Data on WSi2 (I4/mmm): pressure and the resulting volume per atom

Runs with PET-OMat-S in UPET are used to find the pressure at which WSi2 (I4/mmm) has a volume per atom of 13.43 Å³, to within 0.02 Å³. Calculations are available only at the following settings: 0, 2, 4 and 6 GPa.

A first calculation at 0 GPa gives 13.67 Å³. Because pressure lowers the volume per atom, a value that is too high points the search towards 2 GPa, where the result is 13.55 Å³.

On a straight line through the two latest runs, the target falls at about 4.0 GPa. At 4 GPa, the nearest setting, the value is 13.43 Å³. This is within the tolerance, and the search ends after three runs.